The aim is to find, among 16 crystals of space group I-42m, a crystal whose mean nearest-neighbour distance is within 0.0300 Å of 2.6019 Å. Each candidate is calculated in turn with SevenNet-l3i5 in SevenNet.

The table gives the known mean atomic mass of each candidate.

| candidate | mean atomic mass (u) |
|---|---|
| LaYGa2O6 | 46.3 |
| ZrHf3S8 | 73.6 |
| Zr3TiO8 | 37.5 |
| MgZnHg2Se4 | 100.8 |
| SrHfAl2O6 | 41.6 |
| Ce4Fe2IrRuSi4 | 89.8 |
| NaLaSn2O6 | 49.5 |
| Ag2AuAsO4 | 69.0 |
| BaZrAl2S6 | 47.5 |
| LiAg2AsO4 | 45.2 |
| GaInCu2Se4 | 78.4 |
| BaTiAl2O6 | 33.5 |
| HfTi3O8 | 37.5 |
| Li4VMnCo2P4 | 31.3 |
| CaTiAl2O6 | 23.8 |
| Hf3TiS8 | 70.0 |

Previous results for crystals of space group I-42m link a higher mean atomic mass mostly to a larger mean nearest-neighbour distance, and the choice is based on this. GaInCu2Se4 comes first and gives 2.4677 Å. This is too low, so a crystal with a higher mean atomic mass follows: Ce4Fe2IrRuSi4 (89.8 u), which gives 2.6035 Å. This is the crystal sought, and the search ends.